Finding the share of Ga replaced by B that gives GaAs (zinc blende) a chosen volume per atom

Here we search for one setting. What share of Ga replaced by B brings the volume per atom of GaAs (zinc blende) to 17.711 Å³? We accept any result within 0.500 Å³. The runs use VASP 6.6.1 with PBEsol. Our choice is limited to 0, 25, 50, 75 and 100 %. Any other setting is outside what we can compute.

We start at 0 %. The result is 22.706 Å³. The first run sat at the edge of the available settings. Its result was too high, so every remaining candidate lies on one side. We try 25 % and get 20.154 Å³.

A linear estimate from the last two runs puts the target near 49 %. We take the closest setting we have, 50 %. The result is 17.832 Å³. That meets the target of 17.711 Å³. The answer is 50 %, with 17.832 Å³. It took three runs.